### Screening of crystals of two elements for a target volume per atom

The question was which of 14 crystals of two elements would reach a volume per atom of 29.66 Å³, to within 0.80 Å³. To answer it, the volume per atom was calculated for one candidate after another with PBEsol+D4, using VASP 6.6.1.

The known mean atomic mass of the candidates is listed in the next table.

```
candidate           mean atomic mass (u)
In2Sb (P6_3/mmc)                  117.13
CdS (P3m1)                         72.23
BN (zinc blende)                   12.41
ZrB (P4/mmm)                       51.02
Cu3Au (Cu3Au type)                 96.90
SiO2 (Imma)                        20.03
In3As (Cu3Au type)                104.85
AlFe (CsCl type)                   41.41
Hf2Si (I4/mcm)                    128.35
MgB2 (P6/mmm)                      15.31
InTe (rock salt)                  121.21
SnO2 (Pa-3)                        50.24
MgH2 (fluorite)                     8.77
TlBi2 (P6/mmm)                    207.45
```

The choice was guided by earlier results for crystals of two elements, in which a higher mean atomic mass was mostly found together with a larger volume per atom.

1. For the first candidate, In3As, the volume per atom was 23.47 Å³.
2. The value was too low. The next candidate therefore had a higher mean atomic mass: Hf2Si, with 128.35 u, which gave 17.97 Å³.
3. The result for Hf2Si moved away from the target, against the rule of thumb, which showed that the mean atomic mass was not all that mattered. The search continued. Because the result was too low, the search turned to a higher mean atomic mass. TlBi2, with a mean atomic mass of 207.45 u, gave 29.65 Å³.

The result was within the tolerance, so this crystal was the one looked for.